### The pressure at which ScAuSn (half-Heusler) attains a given mean nearest-neighbour distance

The task is to find the pressure that brings the mean nearest-neighbour distance of ScAuSn (half-Heusler) to 2.752 Å, within 0.002 Å, with PBEsol calculations in Quantum ESPRESSO. No settings other than 0, 1.5, 3 and 6 GPa were accessible to the calculations.

The initial run at 6 GPa yields 2.730 Å.

The result is too low, and because pressure usually brings the atoms closer together, the search moves to 3 GPa, where the value is 2.752 Å.

This falls within the tolerance, which concludes the search.